### Mean nearest-neighbour distance of Ru (hcp) as a function of shear strain between [0001] and [11-20]

The aim was to find the shear strain between [0001] and [11-20] at which the mean nearest-neighbour distance of Ru (hcp) reached 2.6074 Å, within 0.0020 Å. This was answered with r2SCAN calculations in the unnamed code. The set of settings was fixed in advance at 0, +1.5, +3 and +4.5 %, so runs could be made at these values only.

At 0 %, the first run gave 2.6406 Å. With the first run already at the end of the available settings and its result too high, only one side was left to search. The run at +1.5 % followed and gave 2.6245 Å.

A straight line through the last two runs reached the target at about +3.1 %. The nearest setting available, +3 %, gave 2.6088 Å. The value lay within the tolerance, which ended the search.